### Which of the crystals with the half-Heusler structure has the transverse speed of sound I need

Among 13 crystals with the half-Heusler structure, I wanted one with a transverse speed of sound of 3.6 km/s, to within 0.1 km/s. The transverse speed of sound was calculated with r2SCAN in VASP for one candidate at a time. For each candidate, the mean nearest-neighbour distance from earlier calculations is as follows.

| candidate | mean nearest-neighbour distance (Å) |
|---|---|
| PtIrSi | 2.44 |
| LaPtSb | 2.96 |
| YCdPd | 2.87 |
| ScPdSb | 2.75 |
| ZrNF | 2.24 |
| NbFeP | 2.39 |
| YPtSb | 2.85 |
| TiNiSn | 2.56 |
| LuNiP | 2.53 |
| CuPtSb | 2.64 |
| HfPdSi | 2.61 |
| ScPtSb | 2.75 |
| NbCoGe | 2.45 |

In earlier results for crystals with the half-Heusler structure, the transverse speed of sound is mostly lower when the mean nearest-neighbour distance is larger. This trend guides the choice.

The first candidate is YPtSb, and its transverse speed of sound comes out as 2.4 km/s.

That is too low, so next is a crystal with a smaller mean nearest-neighbour distance: LuNiP, with 2.53 Å. It gives 2.5 km/s.

To bring the value up I chose ZrNF, with a smaller mean nearest-neighbour distance (2.24 Å). It gives 3.6 km/s.

This crystal is the match, and the search is finished after three runs.